To find the biaxial strain in the (010) plane that brings the in-plane stress of Ge3Se4O2 (P1) to 1.38 GPa (within 0.20 GPa), I ran a series of PBEsol calculations with the unnamed code. The settings available are -2.4, -1.2, +1.2 and +2.4 %. No other values can be run.

Starting at +1.2 %, the run gives 0.79 GPa. At this point the result is too low. The physics helps here: more stretching needs more tensile stress. So +2.4 % is the sensible next step, and it returns 1.51 GPa. That meets the target within the tolerance, and the search ends here. Interpolated between the runs, the setting for exactly 1.38 GPa is about +2.18 %.